Here it is shown how one of 14 crystals of space group I4/mmm that contain aluminium can be found with a Fermi velocity within 0.40 ×10⁵ m/s of 3.01 ×10⁵ m/s. Each calculation is made with PBE in GPAW and covers a single candidate.

For each candidate, the mean nearest-neighbour distance has been calculated before. The values are as follows.

| candidate | mean nearest-neighbour distance (Å) |
|---|---|
| Al3Ag | 2.886 |
| Li3Al | 2.863 |
| Al2Ga | 2.861 |
| VAl2 | 2.650 |
| TaAl2Pt | 2.818 |
| AlSn2 | 3.057 |
| NbAl2 | 2.754 |
| Al2Pb | 2.969 |
| TiNbAl2 | 2.818 |
| VAl3 | 2.668 |
| TiAl2W | 2.759 |
| AlGa3 | 2.951 |
| AlTl2 | 3.194 |
| Al2Mo | 2.694 |

Earlier results for crystals of space group I4/mmm that contain aluminium show that those with a larger mean nearest-neighbour distance mostly have a higher Fermi velocity. This is used to guide the choice of the next candidate.

To begin with, the Fermi velocity of Al2Pb is calculated. It is 11.12 ×10⁵ m/s.

A smaller mean nearest-neighbour distance should bring the value down, so VAl3 is chosen, with 2.668 Å. Its result is 2.12 ×10⁵ m/s.

The next candidate is chosen with a straight line through the last two results, which meets the target at a mean nearest-neighbour distance of about 2.698 Å. This is closest to Al2Mo (2.694 Å), which gives 3.03 ×10⁵ m/s.

With this crystal the target is reached, so no further candidates need to be calculated.